Which share of S replaced by Te gives Sn2SeS3 (Cm) a lattice parameter c of 6.863 Å, within 0.040 Å? Runs with PBE+D3(BJ) in GPAW 26.7.0 settle this. Only 0, 33.3, 66.7 and 100 % may be used as settings for the runs.

We start at 0 % and obtain 6.411 Å. Since the first run was already at an end of the range and came out too low, all remaining settings lie on one side. 66.7 % is next and gives 6.867 Å. This is within the tolerance of the target, so the search ends here.